We want the share of Ga replaced by In at which GaAlN2 (P3m1) has a refractive index of 2.29, give or take 0.01, and find it with r2SCAN in the unnamed code. We can run calculations at 0, 33.3, 66.7 and 100 % and at no other settings.

A first calculation at 100 % yields 2.37.

The first setting tried sits at the edge of the range, and the result was too high. Only settings on one side are left to try. 66.7 % comes next and yields 2.29.

The result lies within the tolerance, which ends the search after two runs.